The thickness of a film with (110) faces is varied until the net spin moment per atom of ZnAl3FeNi3 (P4mm) equals 0.21 μB to within 0.01 μB. Each run is a calculation with PBE in VASP 6.6.1. Calculations are available only at the following settings: 4.1, 6.2, 8.3 and 10.3 Å.

The first run, at 8.3 Å, gives 0.13 μB. The value falls short of the target, but one run alone does not indicate the direction of change. A second calculation at 10.3 Å gives 0.12 μB. The previous step increased the distance to the target, so the search continues on the other side at 4.1 Å, with the result 0.30 μB. With the target bracketed by 4.1 Å and 8.3 Å, the setting 6.2 Å between them is chosen next. The result is 0.21 μB. The result matches the target within the tolerance, and the workflow stops after four runs.